Among 11 crystals that contain sulfur, one is to be found whose effective electron mass equals 0.26 mₑ within a tolerance of 0.03 mₑ. The candidates are calculated one after another, with PBEsol in VASP.

Earlier calculations provide the minimum direct gap for every candidate, as given in the following table.

| candidate | minimum direct gap (eV) |
|---|---|
| NaGaTeS (R3m) | 0.85 |
| Cs2TiAg2S4 (P4_2/mcm) | 1.84 |
| Ba2CdHgS4 (Pmn2_1) | 1.38 |
| Cd3Se2S (Cmc2_1) | 0.71 |
| K2Hg3Ge2S8 (C2) | 1.99 |
| Cs2Y2S3O (Pm) | 1.87 |
| Cd4TeS3 (P-43m) | 0.63 |
| AlInS3 (R3c) | 1.73 |
| InPS4 (I-4) | 2.41 |
| CsHSO4 (P2_1/c) | 5.63 |
| Y2Se2S (P-6m2) | 1.58 |

Earlier results for crystals that contain sulfur show that those with a larger minimum direct gap mostly have a larger effective electron mass. This is used to guide the choice of the next candidate.

The search is begun with NaGaTeS, for which 0.12 mₑ is obtained. This is too low, so a crystal with a larger minimum direct gap is taken next: Ba2CdHgS4, whose minimum direct gap is 1.38 eV. It gives 0.27 mₑ. Since the target of 0.26 mₑ is met within the tolerance, this crystal is taken as the answer.